### Which share of Ir replaced by Co gives IrMo (Pmma) the wanted lattice parameter a

I looked for the share of Ir replaced by Co at which the lattice parameter a of IrMo (Pmma) comes to 4.330 Å, within 0.010 Å, using r2SCAN in VASP. Settings other than 0, 37.5, 62.5, 75 and 100 % cannot be run.

Starting at 100 % gives 4.237 Å. With the first run at the limit of the range giving a value that was too low, every remaining setting lies on one side of it. Next in line was 75 %, which gave 4.303 Å. The linear estimate from the last two runs is about 65 %. The closest setting available is 62.5 %, giving 4.333 Å. That is within the tolerance of the target, so the search ends here.